For a set of 9 crystals of space group P4/mmm that contain lead, the task is to find one with a mean nearest-neighbour distance of 2.828 Å, within 0.040 Å. Candidates are calculated one by one with PBEsol in VASP. Each candidate's mean atomic mass is known in advance and is given in the following table.

| candidate | mean atomic mass (u) |
|---|---|
| MgPbF4 | 51.2 |
| TlPbI2Br | 149.1 |
| LuPb2AsSe6 | 113.8 |
| SrHfSnPbO6 | 68.8 |
| Sc2CoPb | 89.0 |
| SrPbF4 | 61.8 |
| InPbTe2 | 144.3 |
| Pb2TeSe | 155.2 |
| CaPbF4 | 53.9 |

Earlier results for crystals of space group P4/mmm that contain lead show that those with a higher mean atomic mass mostly have a larger mean nearest-neighbour distance. This was used to guide the choice of the next candidate.

For the first candidate, CaPbF4, the result is 2.413 Å.

Because this is too low, we move to a higher mean atomic mass and calculate Sc2CoPb, whose mean atomic mass is 89.0 u. This gives 2.805 Å.

This crystal meets the target within the tolerance, which ended the search after two runs.